## Finding the pressure that gives ThBi2 (P4/nmm) a chosen lattice parameter c

At which pressure does the lattice parameter c of ThBi2 (P4/nmm) come to 9.2945 Å, within 0.0200 Å? We answer this with PET-OMat-S calculations in UPET 0.3.1. We can run the calculation at 0, 1, 2 and 4 GPa, and at no other setting.

First run: at 0 GPa, the value is 9.5010 Å.
The value so far is too high. We know that pressure usually shortens the lattice parameters. The next setting is therefore 1 GPa. It gives 9.4310 Å.
A linear estimate puts the target at about 2.9 GPa. The closest setting we can use is 2 GPa. This yields 9.3666 Å.
A straight line through the last two runs reaches the target at about 3.1 GPa. The nearest available setting is 4 GPa. It gives 9.2483 Å.
No available setting meets the target of 9.2945 Å. It falls between the results for 2 GPa and 4 GPa. These two settings are neighbours. Neither is close enough. The nearer one is 4 GPa at 9.2483 Å. Linear interpolation puts the target near 3.2 GPa.